A crystal with a given bulk modulus among crystals of space group P-4m2

We search 10 crystals of space group P-4m2 for a bulk modulus of 162.8 GPa, allowing 3.0 GPa. One candidate at a time is calculated with AM05 in VASP.

Before the search, the mean nearest-neighbour distance of each candidate is known from previous calculations, as listed below.

| candidate | mean nearest-neighbour distance (Å) |
|---|---|
| B2SbAs | 2.1399 |
| Zn2SO | 2.0965 |
| GaInAs2 | 2.5182 |
| Hg2SeS | 2.5938 |
| NaLi2AgSe2 | 2.7168 |
| Cd2SeS | 2.5698 |
| Mg2SeS | 2.4946 |
| HgCdTe2 | 2.8278 |
| InAlN2 | 1.9758 |
| Zn2SeS | 2.3665 |

For crystals of space group P-4m2, earlier results link mean nearest-neighbour distance and bulk modulus: where the mean nearest-neighbour distance is larger, the bulk modulus is mostly lower. This trend guides the choice.

First comes Mg2SeS, whose bulk modulus is 51.1 GPa. The value falls short of the target. A crystal with a smaller mean nearest-neighbour distance is next, Zn2SO with 2.0965 Å, and it gives 100.0 GPa. This is too low, so the next candidate has a smaller mean nearest-neighbour distance: InAlN2, at 1.9758 Å. It gives 164.6 GPa. That meets the tolerance. The search ends here after three runs.